For GaBPN (P-6m2), we are looking for the biaxial strain in the (0001) plane that gives a maximum zone-centre phonon frequency without LO shift of 952.49 cm⁻¹ within 4.00 cm⁻¹. Each run is a PET-OMat-S+D3(BJ) calculation in UPET 0.3.1. Only -1, -0.5, 0, +0.5 and +1 % are open to us as settings for the runs.

Starting from 0 %, we get 972.06 cm⁻¹. Since the value is too high and one run can't show the direction, we checked -0.5 % as well, which gives 989.92 cm⁻¹. A straight line through the last two runs reaches the target at about +0.55 %. The nearest setting we can use is +0.5 %, which gives 953.13 cm⁻¹. We are now within the tolerance of the target, so no further runs are needed. In total the search took three runs.